Which of 10 crystals that contain carbon has a density of 6.599 g/cm³, within 0.300 g/cm³? We calculate the density one candidate at a time with WC in SIESTA 5.4.2.

The table below gives the known mean atomic mass of every candidate.

| candidate | mean atomic mass (u) |
|---|---|
| HfTi5C3N3 (Pm) | 41.32 |
| CaCO3 (R-3c) | 20.02 |
| TiWC2 (R-3m) | 63.93 |
| Ta6C5 (C2/m) | 104.16 |
| Hf2AlC (Imm2) | 98.99 |
| SiPb2C (R3m) | 113.62 |
| ZrC (rock salt) | 51.62 |
| NbWC (P3m1) | 96.25 |
| Hf2TiC3 (I4/mmm) | 73.48 |
| Ti2CN (Pnnm) | 30.44 |

Earlier results for crystals that contain carbon show that those with a higher mean atomic mass mostly have a higher density. We use this to guide the choice.

First up is TiWC2, which gives 10.435 g/cm³.

That result is too high, so a crystal with a lower mean atomic mass comes next: CaCO3, whose mean atomic mass is 20.02 u. It gives 2.733 g/cm³.

A straight line through the last two results puts the target at a mean atomic mass of about 42.06 u. Of the remaining candidates, HfTi5C3N3 comes closest, with 41.32 u, and gives 6.790 g/cm³.

This is the crystal we were looking for, so the search ends here.